## Tuning the density of HfTa4C5 (Immm) by strain along [001] under uniaxial stress

The question is at which strain along [001] under uniaxial stress the density of HfTa4C5 (Immm) reaches 14.02 g/cm³, within 0.01 g/cm³. I answer it with r2SCAN calculations in VASP 6.6.1. The set of settings I can compute is fixed to -1, -0.5, 0, +0.5 and +1 %, and no other setting can be checked.

Run 1 is at -1 %. It gives 14.14 g/cm³.

The result so far is too high. Since stretching a crystal usually lowers its density, I move to -0.5 %, which gives 14.10 g/cm³.

A straight line through the last two runs reaches the target at about +0.50 %. The nearest available setting is +0.5 %, which gives 14.02 g/cm³.

This is within the tolerance, so I stop here.